For Hf2Ti2CN3 (R3m), the question is which biaxial strain in the (0001) plane brings the volume per atom to 11.03 Å³ within 0.02 Å³. Calculations with PET-OMat-S in UPET 0.3.1 were used to find out. For this part of the report, the only settings that could be modelled were -1, 0, +1 and +2 %.

Starting at 0 % gives a value of 10.90 Å³.
It is known that stretching a crystal usually gives it more volume. As the result up to this point was too low, this pointed towards +2 %, which gave 11.19 Å³.
A straight line through the last two runs reaches the target at about +0.9 %. The nearest available setting is +1 %, which gives 11.04 Å³.
As this falls within the tolerance, no further runs were needed.